### Which of the crystals of four elements has the maximum zone-centre phonon frequency without LO shift we need

My goal was to find, among 14 crystals of four elements, one whose maximum zone-centre phonon frequency without LO shift comes to 847.39 cm⁻¹ within 20.00 cm⁻¹. I ran SevenNet-l3i5+D3(BJ) calculations in SevenNet 0.13.0 for one candidate at a time.

I already had the bulk modulus of every candidate from previous calculations, listed below.

```
candidate            bulk modulus (GPa)
Mg2TiSiO6 (R3)                    187.5
GaInB2N4 (P-42m)                  210.8
Cd4SiSnO8 (P2/m)                  157.4
TiSn2Se3S3 (P3m1)                  37.0
La2ScAlO6 (P4/mmm)                184.8
NaLiTa2O6 (P4/mmm)                200.9
ScAlGa2S6 (R3)                     92.6
NaTi2BiO6 (P4mm)                   74.2
TaBi2SbO8 (P2/c)                  113.7
AlInCu2Te4 (I-4)                   54.4
Sc3Zn2AlO8 (R-3m)                 158.2
Ba2SrZr3O9 (P4/mmm)               154.4
Na2HfZnO4 (C2/m)                  111.8
MgZnGe2O6 (Pmc2_1)                203.4
```

I chose with one rule in mind: for crystals of four elements, earlier results show the bulk modulus and the maximum zone-centre phonon frequency without LO shift mostly rise together, so a higher bulk modulus points to a higher maximum zone-centre phonon frequency without LO shift. The first candidate was Cd4SiSnO8. Its maximum zone-centre phonon frequency without LO shift is 746.85 cm⁻¹. Too low. Next I took Mg2TiSiO6, whose bulk modulus is higher (187.5 GPa), and got 725.27 cm⁻¹. Mg2TiSiO6 went the wrong way, contrary to what I expected from its bulk modulus. So bulk modulus is only part of the picture, and I continued. As the last result was too low, the search moved to a higher bulk modulus and took GaInB2N4 (210.8 GPa), giving 848.81 cm⁻¹. That makes this the crystal I was after, matching 847.39 cm⁻¹ closely enough.